Selecting by band gap among crystals of space group C2/m

In this section I look among 11 crystals of space group C2/m for one whose band gap is 5.0 eV, to within 0.1 eV. Each candidate was calculated in turn with PBEsol, using Quantum ESPRESSO. For each candidate I already have the formation energy from previous calculations, which the following table lists.

```json
[
  {"candidate": "Sc5Al2N7", "formation energy (eV/atom)": -1.809},
  {"candidate": "Ta2Ru2CN3", "formation energy (eV/atom)": -0.235},
  {"candidate": "HfSiO4", "formation energy (eV/atom)": -3.117},
  {"candidate": "Cd2As2O7", "formation energy (eV/atom)": -1.214},
  {"candidate": "Hf2Ge3O10", "formation energy (eV/atom)": -2.152},
  {"candidate": "Al5GaN6", "formation energy (eV/atom)": -1.207},
  {"candidate": "TiTa2Al9", "formation energy (eV/atom)": -0.357},
  {"candidate": "Hf2NbWC4", "formation energy (eV/atom)": -0.693},
  {"candidate": "Zr7NbN8", "formation energy (eV/atom)": -1.873},
  {"candidate": "Ba3Nb4Pb3S16", "formation energy (eV/atom)": -1.049},
  {"candidate": "Y5InN6", "formation energy (eV/atom)": -1.538}
]
```

In earlier results for crystals of space group C2/m, the formation energy and the band gap have mostly moved in opposite directions, a higher formation energy going with a smaller band gap. I follow this trend in picking the next candidate.

For Hf2NbWC4, the first candidate, I obtain 0.0 eV. As the value is too low, I went on to HfSiO4, whose formation energy of −3.117 eV/atom is lower. The calculation gives 5.0 eV. The search is over: this is the crystal that meets the target of 5.0 eV.